Among 10 films that contain sodium, one was sought with an ionisation energy of 5.1 eV, within 0.2 eV. The PBE calculations, run in VASP 6.6.1, took one candidate at a time.

For each candidate, the mean nearest-neighbour distance was known from previous calculations. These values are collected in the following table.

```json
[
  {"candidate": "Na2InCuP2(001)", "crystal structure": "P-4m2", "film": "14.2 Å", "mean nearest-neighbour distance (Å)": 2.74},
  {"candidate": "K4NaCl5(11-20)", "crystal structure": "R-3m", "film": "4.4 Å", "mean nearest-neighbour distance (Å)": 2.90},
  {"candidate": "CsNaAu2(110)", "crystal structure": "P4/mmm", "film": "5.6 Å", "mean nearest-neighbour distance (Å)": 3.15},
  {"candidate": "Na6SiTe(11-20)", "crystal structure": "P-6m2", "film": "10.6 Å", "mean nearest-neighbour distance (Å)": 3.02},
  {"candidate": "Na2MnCl4(010)", "crystal structure": "Pbam", "film": "18.1 Å", "mean nearest-neighbour distance (Å)": 2.59},
  {"candidate": "NaLiCl2O8(010)", "crystal structure": "Amm2", "film": "10.2 Å", "mean nearest-neighbour distance (Å)": 1.58},
  {"candidate": "Na2HgO2(110)", "crystal structure": "I4/mmm", "film": "4.9 Å", "mean nearest-neighbour distance (Å)": 2.14},
  {"candidate": "NaAlAsI(110)", "crystal structure": "Fmmm", "film": "14.7 Å", "mean nearest-neighbour distance (Å)": 2.69},
  {"candidate": "NaLaTi2O6(100)", "crystal structure": "I-42m", "film": "5.5 Å", "mean nearest-neighbour distance (Å)": 1.96},
  {"candidate": "NaTaO3(100)", "crystal structure": "Cmcm", "film": "14.4 Å", "mean nearest-neighbour distance (Å)": 1.98}
]
```

Previous calculations on films that contain sodium had shown a tendency for the ionisation energy to be lower when the mean nearest-neighbour distance was larger. That tendency guided which candidate came next.

1. The search began with Na6SiTe(11-20), which gave 2.5 eV.
2. The result fell short, so a crystal with a smaller mean nearest-neighbour distance came next. Na2HgO2(110), at 2.14 Å, gave 4.8 eV.
3. According to a linear estimate, the target corresponded to a mean nearest-neighbour distance of about 2.03 Å. The best match left was NaTaO3(100), at 1.98 Å, giving 7.2 eV.

That was where the search stopped. Both the earlier results and the guiding rule pointed to a mean nearest-neighbour distance between 1.98 Å and 2.14 Å, but none of the remaining candidates sat in that window. Na2HgO2(110) had come closest, at 4.8 eV.